At which share of Se replaced by S does the mean nearest-neighbour distance of ZrHfSnSe6 (single layer) come to 2.5606 Å, give or take 0.0040 Å? We answer this with PET-OMat-S runs in UPET. The available settings are limited to 0, 16.7, 66.7, 83.3 and 100 %, and the answer must be sought among these.

Starting point 100 %, result 2.5394 Å. First run was at the edge of the available settings, and the value fell short. That leaves only settings on one side to try. Running 66.7 % next: 2.5693 Å. Going by a linear estimate, about 76 %. The nearest setting is 83.3 %, giving 2.5602 Å. That is within the tolerance, so the search stops here after three runs.